**Finding the biaxial strain in the (001) plane that gives SrRuO3 (I4/mcm) a chosen in-plane stress**

The aim is to find the biaxial strain in the (001) plane that brings the in-plane stress of SrRuO3 (I4/mcm) to 2.709 GPa, to within 0.300 GPa. Calculations use PET-OMat-S in UPET 0.3.1. We can run at -1.5, -0.75, +0.75 and +1.5 % only.

Starting at +0.75 %, the calculation yields 1.767 GPa.
So far the result is too low. Given that more stretching needs more tensile stress, +1.5 % is the natural next step, and it gives 3.377 GPa.
Among the available settings, none meets 2.709 GPa within the tolerance. The two neighbours +0.75 % and +1.5 % enclose it, with +1.5 % closest at 3.377 GPa. Linear interpolation between their results gives about +1.19 %.